## Screening crystals of space group P3m1 for a target value of minimum direct gap

This section follows a search among 13 crystals of space group P3m1 for a minimum direct gap of 2.2 eV, within 0.1 eV, in which the candidates are calculated one at a time with LDA (VWN) in FLEUR. It should be said that the structures were not relaxed in these calculations but had been relaxed beforehand with PBEsol.

Each candidate's mean atomic mass is known beforehand, as the following table shows.

```
candidate,mean atomic mass (u)
ZnPbSe2,107.63
Li2ICl,44.06
Al6AsP5,32.64
Cd2HgS3,86.93
ScAlInN3,38.13
ScAl2N3,23.49
Al2GaAsP2,43.43
Al2GaInN4,36.82
Mg6SeS5,32.09
Ag2ICl,94.52
AlBP2,24.93
MgBeHgS3,55.01
Al2GaP3,36.10
```

Earlier results for crystals of space group P3m1 show that those with a higher mean atomic mass mostly have a smaller minimum direct gap. This guides the choice among the candidates.

We begin with ScAl2N3, for which the calculation gives 3.0 eV. Since the result exceeds the target, we turn to a higher mean atomic mass and take Al2GaAsP2, with 43.43 u, which gives 1.4 eV. Taking the last two results as lying on a straight line, one expects the target near a mean atomic mass of 33.46 u. We therefore calculate Al6AsP5, whose mean atomic mass of 32.64 u is the closest left, and obtain 2.1 eV. This is the crystal that was sought, and the search ends here.